Suppose we need the volume per atom of Si (diamond) to be 20.340 Å³, within 0.020 Å³. Calculations with PET-OMAD-S in UPET 0.3.1 tell us which biaxial strain in the (111) plane achieves this. Calculations are available only at the following settings: 0, +0.5, +1 and +1.5 %.

The search opens with a run at 0 %, which gives 20.048 Å³. The value so far is too low. Since stretching a crystal usually gives it more volume, the next setting to try is +0.5 %, which gives 20.199 Å³. Drawing a straight line through the two most recent results, the target lies at roughly +0.97 %. At the nearest setting, +1 %, the result is 20.347 Å³. That is close enough to the target of 20.340 Å³, and the search stops.